Using PBE in VASP, we look for the thickness of a film with (110) faces at which the surface energy of TaCoSb (half-Heusler) equals 1.13 J/m² to within 0.02 J/m². Only the settings 4.2, 6.3, 8.4 and 10.5 Å can be computed, and the search is restricted to these values.

We start at 10.5 Å and obtain 0.98 J/m². Since the first run, at the very edge of the range, fell short of the target, the search could only move one way. The run at 8.4 Å followed and returned 0.99 J/m². We need to go further in the same direction, and 6.3 Å gives 1.14 J/m². That is close enough to the target of 1.13 J/m², and the search stops after three runs.